At what biaxial strain in the (001) plane does the minimum direct gap of Sc4GaInN6 (C2/m) come to 0.94 eV, within 0.01 eV? Calculations with PBE in VASP answer this. The available settings are limited to -4.5, -3, -1.5 and 0 %.

Our first try is at 0 %, which gives 1.05 eV. The first run already used a setting at one end of the range, and its result came out too high. That leaves only the settings on one side, so the next run uses -1.5 %, which gives 1.02 eV. Drawing a straight line through the last two results, we expect the target near -5.5 %. We take the closest available setting, -4.5 %, and get 0.94 eV. This lies within the tolerance around the target of 0.94 eV, and the search stops after three runs.